I looked for the share of B replaced by Al at which the density of BSb (zinc blende) hits 5.19 g/cm³ (tolerance 0.10 g/cm³), using MACE-MPA-0 in MACE 0.3.16. Runs are only available at 0, 25, 50, 75 and 100 %.

Starting at 75 %: 4.44 g/cm³. That falls short, and the direction isn't clear from one run. At 25 % I get 5.42 g/cm³. The target lies between the results at 25 % and 75 %, so next is 50 %: 4.91 g/cm³. Neither 25 % nor 50 % gets within the tolerance of the target, although 5.19 g/cm³ lies between their results and no setting exists between them. 25 % is closest with 5.42 g/cm³, and interpolating between the two gives about 36 %.